## Screening point defects in crystals that contain selenium for a target change in volume per atom

Which of 13 point defects in crystals that contain selenium has a change in volume per atom of -0.65 %, within 0.08 %? The candidates are calculated one by one with SevenNet-l3i5+D3(BJ) in SevenNet. Earlier calculations provide the distance to the site's neighbours for each candidate, as given in the following table.

| candidate | crystal structure | defect | mean distance to neighbours (Å) |
|---|---|---|---|
| GaIn3Se2S2 | P3m1 | P-doped, cell of 32 atoms | 2.5082 |
| TiSnSe4 | P3m1 | As-doped, cell of 24 atoms | 2.5743 |
| Ti2Sn3Se5S5 | P3m1 | 11.1% Sb | 2.7147 |
| CdPSe3 | R-3 | 12.5% S | 2.2527 |
| Hf2Se3S | P-3m1 | P-doped, cell of 36 atoms | 2.5461 |
| PtSn3Se2S6 | Cm | I-doped, cell of 24 atoms | 2.9449 |
| In4TeSe2S | P3m1 | 12.5% P | 2.5212 |
| Ga3InTeSe3 | P3m1 | Cl-doped, cell of 32 atoms | 2.6292 |
| Ga4Te2SeS | P3m1 | Sn-doped, cell of 32 atoms | 2.7600 |
| InSe | P6_3/mmc | Cd-doped, cell of 32 atoms | 2.6921 |
| GaIn3Se4 | P3m1 | Te-doped, cell of 32 atoms | 2.8202 |
| GaSe | P-6m2 | Fe-doped, cell of 32 atoms | 2.3737 |
| Ga2TeSe | P6_3mc | As-doped, cell of 32 atoms | 2.4459 |

Earlier results for point defects in crystals that contain selenium show that those with a larger distance to the site's neighbours mostly have a larger change in volume per atom. This guides the choice of candidates. The first crystal calculated is Sn-doped Ga4Te2SeS, with the result 0.84 %. With the value too high, In4TeSe2S with 12.5% P is chosen next for its smaller distance to the site's neighbours of 2.5212 Å. Its result is -0.44 %. A straight line through the last two results puts the target at a distance to the site's neighbours of about 2.4820 Å. Of the remaining candidates, P-doped GaIn3Se2S2 comes nearest (2.5082 Å), and it gives 0.39 %. Contrary to expectation from the rule of thumb, the result for P-doped GaIn3Se2S2 moved away from the target. The distance to the site's neighbours is thus only a partial guide, and the search goes on. Since the value is too high, a candidate with a smaller distance to the site's neighbours follows, namely Fe-doped GaSe with 2.3737 Å. The calculation gives -0.63 %. This crystal is the one looked for, and no further candidates need to be examined.